**Selection of a crystal by defect formation energy from indium vacancies**

Which of 13 indium vacancies has a defect formation energy of 4.690 eV, within 0.300 eV? The defect formation energy is calculated with PBEsol in VASP 6.6.1, one candidate at a time. Previous calculations provide the following outward shift of the neighbours for the candidates.

```
candidate	crystal structure	defect	mean outward shift of neighbours (Å)
In6Sb5As	P3m1	In vacancy (site 1 of 6), cell of 35 atoms	-0.51
In2Pt	antifluorite	In vacancy, cell of 23 atoms	0.08
AlGaIn2O6	P-6m2	In vacancy, cell of 29 atoms	0.25
GaInAs2	P3m1	In vacancy (site 3 of 3), cell of 35 atoms	-0.44
Al3InSb4	P-43m	In vacancy, cell of 31 atoms	-0.48
ScInN2	P2/m	In vacancy (site 2 of 2), cell of 23 atoms	0.11
GaInBiSb	R3m	In vacancy, cell of 27 atoms	-0.53
ZnIn4CdO8	F-43m	In vacancy, cell of 27 atoms	0.20
In2SeS	Pmn2_1	In vacancy (next to 1 In and 3 Se), cell of 31 atoms	-0.35
GaIn4As5	R3m	In vacancy (site 2 of 4), cell of 29 atoms	-0.42
Ti4In2CN	P-3m1	In vacancy, cell of 31 atoms	0.00
AlIn2Sb3	I-4m2	In vacancy, cell of 29 atoms	-0.50
AlGaIn2P4	I-4	In vacancy (site 1 of 2), cell of 31 atoms	0.04
```

Among indium vacancies, a larger outward shift of the neighbours has mostly gone with a higher defect formation energy in earlier results. The search uses this as a guide.

The first candidate is the In vacancy in In2SeS. Its defect formation energy comes out as 2.623 eV. Below target, so the next candidate is the In vacancy in Ti4In2CN, with a larger outward shift of the neighbours of 0.00 Å. It gives 2.458 eV. Contrary to the rule of thumb, the In vacancy in Ti4In2CN lies further from the target. Factors other than the outward shift of the neighbours play a part. The search goes on. Since the value is below the target, the search moves to a larger outward shift of the neighbours. The In vacancy in AlGaIn2O6, at 0.25 Å, yields 8.925 eV. By a linear estimate, the target corresponds to an outward shift of the neighbours of about 0.09 Å. Among the remaining crystals, the In vacancy in In2Pt at 0.08 Å is closest. It gives 1.831 eV. A straight line through the two latest results gives an outward shift of the neighbours of about 0.15 Å. The In vacancy in ScInN2 comes nearest with 0.11 Å, and its result is 4.878 eV. This crystal is the one sought, and the search stops after five runs.